We look for the biaxial strain in the (11-20) plane at which NbMo2CN2 (P-6m2) has a volume per atom of 10.547 Å³, within 0.010 Å³, and run PET-OMat-S calculations in UPET to find it. The workflow accepts only -1, -0.5, 0, +0.5 and +1 % as settings, so the answer has to come from this list.

Our first run uses +0.5 % and returns 10.625 Å³.

The current value is too high. Physics tells us that stretching a crystal usually gives it more volume. On that basis we pick -0.5 % next and get 10.479 Å³.

A straight line through the last two points meets the target at roughly -0.03 %. At 0 %, the nearest setting, we get 10.550 Å³.

With this result inside the tolerance, the search is complete.